The question is which biaxial strain in the (10-10) plane gives LaAlO3 (R-3c) a mean nearest-neighbour distance of 2.0431 Å, within a tolerance of 0.0008 Å. Each step is a calculation with PET-OMat-S, carried out in UPET 0.3.1. Runs are available at -1, 0, +1 and +2 % and at no other settings.

Starting at 0 %, the calculation returns 2.0354 Å.

It is known that stretching a crystal usually moves its atoms apart. Since the value found so far is too low, the search shifts accordingly to +2 %, where the result is 2.0432 Å. That falls inside the tolerance, which brings the search to a close.